**Screening crystals that contain indium by band gap**

Among 12 crystals that contain indium, one with a band gap of 1.92 eV to within 0.10 eV is sought. Each candidate in turn is calculated with r2SCAN+D3(BJ) in the unnamed plane-wave code.

The formation energy of every candidate is known from previous calculations and is collected in the following table.

| candidate | structure | formation energy (eV/atom) |
|---|---|---|
| InS | rock salt | -0.62 |
| InN | R3m | -0.13 |
| V2In | I4/mmm | -0.02 |
| ZnGaIn3CdO8 | R3m | -1.78 |
| ScInS3 | P3m1 | -1.37 |
| In3SbAsP | Pmm2 | -0.29 |
| GaInO3 | R32 | -1.95 |
| Sc3In2N5 | I4/mmm | -1.34 |
| AlGa3InAs5 | R3m | -0.44 |
| AlGa2InO6 | Cm | -2.24 |
| Ga3InTe4 | P3m1 | -0.41 |
| Sc6In2O | Fm-3m | -1.08 |

Among crystals that contain indium, a higher formation energy has mostly gone together with a smaller band gap in earlier results, and the choice of candidates follows this trend. First, Ga3InTe4 is calculated. Its band gap comes out as 0.70 eV. Too low a result calls for a lower formation energy. The choice falls on Sc3In2N5, whose formation energy is -1.34 eV/atom, and it gives 0.67 eV. The result for Sc3In2N5 moved away from the target, against the rule of thumb, so the formation energy is not all that counts. The search goes on. To raise the value, a crystal with a lower formation energy is needed. AlGa2InO6, with -2.24 eV/atom, gives 2.99 eV. A linear estimate from the last two results places the target near a formation energy of -1.82 eV/atom. The closest remaining candidate is ZnGaIn3CdO8, at -1.78 eV/atom, which yields 1.85 eV. This crystal meets the target, and the search ends after four runs.